Target: a volume per atom of 12.79 Å³ for V2Mn2O7 (C2/m), within 0.01 Å³. Variable: strain along [100] under uniaxial stress. Method: PBE in VASP 6.6.1. The calculations can be done at -1.5, 0, +1.5 and +3 % and at no other setting.

First run: 0 %, giving 12.63 Å³. Because stretching a crystal usually gives it more volume and the current value is too low, the next setting to try is +1.5 %. This yields 12.70 Å³. Draw a straight line through the last two results. It meets the target at roughly +3.4 %. Next run: +3 %, giving 12.78 Å³. The run at +3 % gives 12.78 Å³. This meets the target of 12.79 Å³. The search took three runs.

For reference, all runs are shown below in order of execution.

| strain (%) | volume per atom (Å³) |
|---|---|
| 0 | 12.63 |
| 1.5 | 12.70 |
| 3 | 12.78 |